For BiSbS3 (single layer), the task is to tune the biaxial strain in its plane until the band gap is 0.647 eV to within 0.010 eV. The calculations were done with PBE in Quantum ESPRESSO 7.5. The atomic positions and cells were relaxed with PBEsol first, and the calculations here were run on those structures. We can only run at 0, +0.8, +1.6 and +2.4 %, which means the closest match among those is the best we can report.

Starting at 0 %, the result is 0.866 eV. That first value was too high, and because it came from the setting at the edge of the range, there's just one direction left to try. +1.6 % came next and gave 0.715 eV. A straight-line fit to the last two runs points to about +2.32 %. The nearest setting is +2.4 %, with a result of 0.647 eV. Good enough, as it's inside the tolerance, and the search ends there.